This search looked for the biaxial strain in the (0001) plane that brought the density of V3Al3N8 (R-3m) to 4.39 g/cm³, within 0.01 g/cm³, using PET-MAD-S 1.6+D3(BJ) calculations in UPET. No runs were possible at settings other than -4.5, -3, -1.5 and 0 %.

The starting point was -3 %, where the value came out as 4.47 g/cm³. At this point the result was too high. It is known that stretching a crystal usually lowers its density, so the search moved to -1.5 %. This gave 4.38 g/cm³. The result matched the target of 4.39 g/cm³ within the tolerance, and no further runs were made.